## Finding a target formation energy among crystals of space group R3m

This memo tracks a search through 9 crystals of space group R3m for a formation energy of -0.948 eV/atom, within 0.030 eV/atom. Each candidate is run separately with PBE+D3(BJ) in VASP. From earlier calculations, the candidates have the following values of volume per atom:

```json
[
  {"candidate": "ZnSnTe2", "volume per atom (Å³)": 32.00},
  {"candidate": "BiSb3Se6", "volume per atom (Å³)": 26.69},
  {"candidate": "InBi3Te3", "volume per atom (Å³)": 32.13},
  {"candidate": "Sc3BiTe4Se2", "volume per atom (Å³)": 28.02},
  {"candidate": "GePbAs2", "volume per atom (Å³)": 30.04},
  {"candidate": "GaSbTe2Se", "volume per atom (Å³)": 27.00},
  {"candidate": "InSb3Te4Se2", "volume per atom (Å³)": 29.21},
  {"candidate": "TaTeS", "volume per atom (Å³)": 21.94},
  {"candidate": "NbSbN2Cl2", "volume per atom (Å³)": 17.34}
]
```

For crystals of space group R3m, earlier results point to a trend: the volume per atom and the formation energy mostly rise together. So a larger volume per atom suggests a higher formation energy, and we pick accordingly.

Our first run is on Sc3BiTe4Se2, which gives -1.062 eV/atom. That is too low, so we move to a crystal with a larger volume per atom: GePbAs2, at 30.04 Å³. It gives 0.162 eV/atom. From the last two runs, a linear estimate suggests a volume per atom near 28.21 Å³. InSb3Te4Se2 is closest among the rest at 29.21 Å³, and it comes out at -0.210 eV/atom. Closing note on this search. The results so far, read together with the guiding rule, put the volume per atom of the wanted crystal between 28.02 Å³ and 29.21 Å³. Among the candidates not yet tried, none has a volume per atom in that range. Nearest so far: -1.062 eV/atom, for Sc3BiTe4Se2.